**Searching crystals that contain zinc for a chosen Debye temperature**

This search goes through 14 crystals that contain zinc to find one whose Debye temperature is 200.70 K, within 20.00 K. Candidates are run one at a time with MACE-MPA-0 in MACE. Earlier calculations have already provided the volume per atom of these candidates. They are listed here.

```
candidate	volume per atom (Å³)
Zn12WMo (R-3m)	16.237
Mg3ZnO4 (Cmmm)	9.759
Zn4Cd3HgSe8 (R3m)	26.927
MgZnAl4O8 (F-43m)	9.734
Mg3ZnGe2O8 (R-3m)	10.611
ZnCr4FeS8 (F-43m)	17.886
ZnCdSeS (Pmm2)	24.842
VZnO3 (Cmcm)	14.691
ZnCu3S4 (P3m1)	18.579
ZnSiBi2O6 (R3)	11.987
Zn2Ni5Cu (I4/mmm)	11.603
NaZnP (P4/nmm)	19.269
Mg2Zn3CdO6 (P31m)	12.964
ZnGeP2 (P-4m2)	20.605
```

The search is guided by a trend seen in earlier results for crystals that contain zinc. Those with a larger volume per atom mostly have a lower Debye temperature. We start with ZnCu3S4, which gives 290.75 K. Too high, so we choose a larger volume per atom. The next candidate is ZnGeP2 (20.605 Å³), which gives 341.90 K. The result for ZnGeP2 does not follow the rule of thumb and moves away from the target. We keep in mind that the volume per atom is not the only factor and go on. Since the value is too high, we pick ZnCdSeS, whose volume per atom is larger at 24.842 Å³. The calculation gives 230.79 K. A linear estimate based on the last two results points to a volume per atom of about 25.989 Å³. The nearest candidate still available is Zn4Cd3HgSe8, with 26.927 Å³. It gives 195.92 K. Its result is within the tolerance, so the search stops here with this crystal as the answer.